Goal: a minimum optical phonon frequency of 111 cm⁻¹, within 4 cm⁻¹. Candidates: 16 crystals that contain zinc. Method: PET-OMat-S in UPET, one candidate per run. Earlier calculations give the bulk modulus of each candidate:

| candidate | bulk modulus (GPa) |
|---|---|
| Zn4Be4SeS7 (P3m1) | 75.2 |
| MnZnPd2 (Pmmm) | 133.2 |
| Zn4Si2GeSnN8 (P1) | 163.4 |
| Zr3TiZnAl3 (Pm) | 100.0 |
| ZnBe3Se3S (R3m) | 72.4 |
| Zn4CdSe3S2 (R3m) | 56.8 |
| Zn3Hg5SeS7 (P3m1) | 52.5 |
| Zn5Te3Se2 (R3m) | 46.0 |
| Zn3HgSe4 (P-4m2) | 52.0 |
| Mg6Zn2CN (P4/mmm) | 68.2 |
| NbZn3 (Cu3Au type) | 124.1 |
| MgZn3Te2Se2 (P3m1) | 44.3 |
| ZrZnAl2N4 (Pm) | 158.0 |
| NaZn2AlTe4 (I-42m) | 33.6 |
| Zn3Cd2TeS4 (R3m) | 53.5 |
| Zn2Al3Ni5 (P4/mmm) | 153.4 |

For crystals that contain zinc, a higher bulk modulus mostly means a higher minimum optical phonon frequency. We use this to choose the next candidate.

For Zn3HgSe4, the first candidate, the minimum optical phonon frequency is 29 cm⁻¹.

The result is below the target. Next: a crystal with a higher bulk modulus, namely MnZnPd2 (133.2 GPa). Result: 110 cm⁻¹.

This crystal meets the target of 111 cm⁻¹. The search ends after two runs.